Searching over share of Y replaced by Lu for a target refractive index at 589 nm in Y3AlN (Pm-3m)

Our question: at what share of Y replaced by Lu does the refractive index at 589 nm of Y3AlN (Pm-3m) reach 4.183, within 0.050? We answer it with PBEsol calculations in GPAW. Our choice is limited to 0, 33.3, 66.7, 83.3 and 100 %. Any other setting is outside what we can compute.

We start at 100 %. The result is 4.513.

The first run sat at the edge of the available settings. Its result was too high, so every remaining candidate lies on one side. We try 83.3 % and get 4.368.

Draw a straight line through the last two runs. It reaches the target at about 62 %. The nearest available setting is 66.7 %. It gives 4.200.

This is close enough to the target of 4.183. We stop here.